**Which biaxial strain in the (100) plane gives HfPtS4 (P2/m) the wanted band gap**

The task is to find the biaxial strain in the (100) plane that brings the band gap of HfPtS4 (P2/m) to 0.47 eV within 0.01 eV. I use PBE+D3(BJ) in VASP for each run. The settings available to me are -3.6, -2.4, -1.2 and 0 %, and nothing in between.

I start at 0 %, which gives 0.68 eV. Starting from the extreme setting gave a value that is too high, so I move inward to -2.4 %. The result is 0.59 eV. The last step went the right way but not far enough, so I go on to -3.6 %. It gives 0.46 eV. This satisfies the tolerance, so no further run is needed.

All runs from the steps above are listed below in the order I made them.

```
strain (%)  band gap (eV)
0                    0.68
-2.4                 0.59
-3.6                 0.46
```